**Screening crystals of space group R3m for a specified volume per atom**

Among 13 crystals of space group R3m, a volume per atom of 14.689 Å³, within 0.800 Å³, is sought. Each candidate is calculated in turn with MACE-MPA-0 in MACE 0.3.16. The following table gives the known mean atomic mass of each candidate.

| candidate | mean atomic mass (u) |
|---|---|
| GePb | 139.91 |
| AlIn4Sb2As3 | 95.45 |
| SrNb3C6 | 43.84 |
| HfSi2N4 | 41.53 |
| AlGaPN | 35.42 |
| AlHO2 | 15.00 |
| Be3CdTe2S2 | 57.35 |
| MgGeN2 | 31.24 |
| TiW2Si2C5 | 53.18 |
| Al2GaInP4 | 45.30 |
| ZrRuSnPbO6 | 61.42 |
| Cd4HgS5 | 81.05 |
| AlGaIn5N7 | 54.92 |

Earlier results for crystals of space group R3m show that a higher mean atomic mass mostly goes with a larger volume per atom. This guides the choice of candidates.

Starting with SrNb3C6 gives a volume per atom of 12.729 Å³. The value lies below the target, so TiW2Si2C5 is chosen for its higher mean atomic mass, 53.18 u. It yields 11.938 Å³. The rule of thumb fails for TiW2Si2C5, whose result lies further from the target. The mean atomic mass is not the only factor. With the result too low, the next pick was ZrRuSnPbO6, whose mean atomic mass was higher at 61.42 u. It gave 14.036 Å³. That is close enough to the target, and this crystal is the one looked for.